Task: tune the share of Ga replaced by Al until MgGa4CdO8 (F-43m) has a transverse speed of sound of 3.81 km/s, within 0.05 km/s. All runs are SevenNet-0 in SevenNet. The available settings are limited to 25, 50, 75 and 100 %, and the answer must be sought among these.

At 25 % the first run comes out at 3.30 km/s.

First run was at the edge of the available settings, and the value fell short. That leaves only settings on one side to try. Running 50 % next: 3.50 km/s.

Going by a linear estimate, about 89 %. The nearest setting is 100 %, giving 3.97 km/s.

From a straight line through the two latest results, the target should be near 83 %. At 75 %, the closest option, the result is 3.71 km/s.

So the available settings skip over the target: 75 % and 100 % are adjacent, their results straddle 3.81 km/s, and both are outside the tolerance. Closest is 75 % at 3.71 km/s. Linear interpolation between them suggests about 85 %.